Using UPET 0.3.1 and PET-OMat-S, we search for the thickness of a film with (001) faces at which PtBi2 (Pa-3) reaches a mean nearest-neighbour distance of 2.7422 Å within 0.0040 Å. Calculations are available only at the following settings: 3.4, 6.8, 10.3 and 13.7 Å.

We begin at 10.3 Å and obtain 2.7733 Å. Because the result is too high and one run gives no direction, we add a run at 13.7 Å, which yields 2.7840 Å.

The value moved away from the target. Going to the other side, to 3.4 Å, yields 2.6982 Å. Now the target is bracketed by 3.4 Å and 10.3 Å. A run at 6.8 Å yields 2.7395 Å. This is within the tolerance, so the search ends.